### The biaxial strain in the (001) plane required for a given volume per atom of HfV2MoN4 (P2/m)

For HfV2MoN4 (P2/m), the biaxial strain in the (001) plane is sought at which the volume per atom equals 9.591 Å³, within 0.020 Å³. Calculations with PBE, carried out in VASP 6.6.1, provide the answer. Only the settings -2.4, -1.6, -0.8 and 0 % are accessible to calculation.

The first run, at 0 %, gives 9.951 Å³. At this stage the result is too high. It is known that stretching a crystal usually gives it more volume, and the search therefore moves to -1.6 %, where the value is 9.708 Å³. A straight line through the last two runs reaches the target at about -2.37 %. The nearest available setting is -2.4 %, which gives 9.587 Å³. The result is thus close enough to the target, and the search is complete after three runs.